Which of 14 crystals that contain tungsten has a density of 14.62 g/cm³, within 0.40 g/cm³, is determined with PET-MAD-S 1.6 in UPET, the density being calculated for one candidate at a time. The table below gives the mean atomic mass, which is known beforehand for each candidate.

```json
[
  {"candidate": "Ta2NbWO8", "structure": "P-1", "mean atomic mass (u)": 63.89},
  {"candidate": "WMo2Si6", "structure": "C222", "mean atomic mass (u)": 60.47},
  {"candidate": "Ti2W3", "structure": "C2/m", "mean atomic mass (u)": 129.45},
  {"candidate": "RuWN2", "structure": "P6_3/mmc", "mean atomic mass (u)": 78.23},
  {"candidate": "HfTi2WO8", "structure": "Pmm2", "mean atomic mass (u)": 48.84},
  {"candidate": "W2N", "structure": "I4_1/amd", "mean atomic mass (u)": 127.23},
  {"candidate": "W2MoC3", "structure": "R32", "mean atomic mass (u)": 83.28},
  {"candidate": "Nb3W5", "structure": "Im-3m", "mean atomic mass (u)": 149.74},
  {"candidate": "Ta2NbW2C5", "structure": "R-3m", "mean atomic mass (u)": 88.25},
  {"candidate": "W2SO9", "structure": "P4/mmm", "mean atomic mass (u)": 45.31},
  {"candidate": "AlWMo2", "structure": "Imm2", "mean atomic mass (u)": 100.68},
  {"candidate": "WGeTe8", "structure": "P422", "mean atomic mass (u)": 127.73},
  {"candidate": "Ba2MgWS6", "structure": "Fm-3m", "mean atomic mass (u)": 67.52},
  {"candidate": "WMoB4", "structure": "P-6m2", "mean atomic mass (u)": 53.84}
]
```

For crystals that contain tungsten, a higher mean atomic mass has mostly been found together with a higher density. The next candidate is chosen on this basis.

As the first candidate, AlWMo2 is calculated, and its density comes out as 10.75 g/cm³. This is too low, so a crystal with a higher mean atomic mass is taken next: WGeTe8, with 127.73 u. It gives 6.52 g/cm³. For WGeTe8, the value departs from the target against expectation. Evidently more than the mean atomic mass matters, and further candidates are calculated. As the value is too low, Nb3W5 is calculated next, its mean atomic mass being higher at 149.74 u. The result is 14.88 g/cm³. The target value of 14.62 g/cm³ is reached with this crystal, after three runs in total.